The search ran over 13 crystals of three elements, looking for an effective hole mass of 0.18 mₑ within 0.04 mₑ. Candidates were calculated one after another with r2SCAN+rVV10 in VASP. All the crystal structures had been relaxed beforehand with r2SCAN+D3(BJ), and those were the structures the calculations used. Here is the minimum direct gap for each candidate, as known from earlier calculations.

```json
[
  {"candidate": "Al2GaTe3", "structure": "C2/m", "minimum direct gap (eV)": 1.75},
  {"candidate": "ZrHf3Se8", "structure": "C2/m", "minimum direct gap (eV)": 0.92},
  {"candidate": "Si3GeS8", "structure": "I-42m", "minimum direct gap (eV)": 1.82},
  {"candidate": "ScB6N7", "structure": "Fmm2", "minimum direct gap (eV)": 2.85},
  {"candidate": "Mg3H4O5", "structure": "P-3m1", "minimum direct gap (eV)": 4.84},
  {"candidate": "WSeS", "structure": "Cm", "minimum direct gap (eV)": 1.67},
  {"candidate": "HfSn4Se10", "structure": "P-3m1", "minimum direct gap (eV)": 1.23},
  {"candidate": "PtSn2S6", "structure": "C2/m", "minimum direct gap (eV)": 1.74},
  {"candidate": "MgSn3O4", "structure": "I4mm", "minimum direct gap (eV)": 1.86},
  {"candidate": "Bi6Te7Se2", "structure": "C2/m", "minimum direct gap (eV)": 0.73},
  {"candidate": "Mo2SeS3", "structure": "P2_1/m", "minimum direct gap (eV)": 1.53},
  {"candidate": "SrCaBr4", "structure": "P4/nmm", "minimum direct gap (eV)": 4.03},
  {"candidate": "GaInSe2", "structure": "P-3m1", "minimum direct gap (eV)": 0.91}
]
```

Earlier results for crystals of three elements showed that those with a larger minimum direct gap mostly had a larger effective hole mass. We used that to guide the choice. Our first calculation was for HfSn4Se10 and gave an effective hole mass of 0.31 mₑ. To bring the value down, the next pick had a smaller minimum direct gap. It was Bi6Te7Se2, whose minimum direct gap was 0.73 eV, and the result was 0.20 mₑ. That matched the target of 0.18 mₑ, and the search ended after two runs.